Using VASP at the PBEsol level, I search for the biaxial strain in the (001) plane that brings the volume per atom of BaZr2PbO6 (I4mm) to 14.704 Å³, with a tolerance of 0.030 Å³. The settings available to me were -1.6, -0.8, 0, +0.8 and +1.6 %, and I have no results in between.

A first calculation at 0 % results in 14.567 Å³.
At this point my result was too low. It is known that stretching a crystal usually gives it more volume, so the next setting I chose was +0.8 %, and it yielded 14.713 Å³.
This matches the target of 14.704 Å³ within the tolerance, so I stopped the search after two runs.
I estimate by interpolation between the runs that 14.704 Å³ exactly is reached at about +0.751 %.